The task is to find the strain along [100] under uniaxial stress at which ZrHf2TiO8 (Pmm2) has a minimum direct gap of 2.36 eV. A deviation of 0.01 eV is allowed. Each run uses PBE in GPAW. Only a fixed set of settings is available. These are -1.5, 0, +1.5 and +3 %.

The first setting tried is 0 %. It yields 2.43 eV. The result is above the target. We do not yet know the direction. A second run at +3 % gives 2.36 eV. The tolerance is met. The search took two runs in total.